Finding a desired mean nearest-neighbour distance among crystals with the rock-salt structure

Target: a mean nearest-neighbour distance of 2.6063 Å, within 0.0400 Å. Candidates: 11 crystals with the rock-salt structure. Method: AM05 in SIESTA 5.4.2, one candidate per run. The known mean atomic masses of the candidates are as follows.

| candidate | mean atomic mass (u) |
|---|---|
| InTe | 121.2 |
| PbS | 119.6 |
| CdS | 72.2 |
| GeS | 52.3 |
| CdSe | 95.7 |
| TaGe | 126.8 |
| SnTe | 123.2 |
| BaS | 84.7 |
| TiN | 30.9 |
| VN | 32.5 |
| SrO | 51.8 |

Among crystals with the rock-salt structure, those with a higher mean atomic mass mostly have a larger mean nearest-neighbour distance, according to earlier results. The search uses this trend.

First, CdS: the mean nearest-neighbour distance is 2.7076 Å.

Since the value is too high, we try GeS. Its mean atomic mass of 52.3 u is lower. The result is 2.6904 Å.

Too high, so a crystal with a lower mean atomic mass is tried: SrO, at 51.8 u, which gives 2.5747 Å.

It meets the target within the tolerance. The search ends after three runs.